The biaxial strain in the (100) plane that gives In2SiGeO7 (Cm) a chosen volume per atom

The aim is to find the biaxial strain in the (100) plane at which the volume per atom of In2SiGeO7 (Cm) reaches 12.814 Å³, within 0.020 Å³. Calculations with PBE in VASP answer this. The set of possible settings was limited to -1.5, -0.75, 0, +0.75 and +1.5 %.

The first run, at 0 %, gives 12.921 Å³. The value obtained so far is too high. Since stretching a crystal usually gives it more volume, the search moves to -1.5 %. This run gives 12.718 Å³. By a linear estimate, the target lies at roughly -0.79 %. The run is made at -0.75 %, the nearest available setting. It returns 12.821 Å³. This is close enough to the target value of 12.814 Å³. The search therefore ends.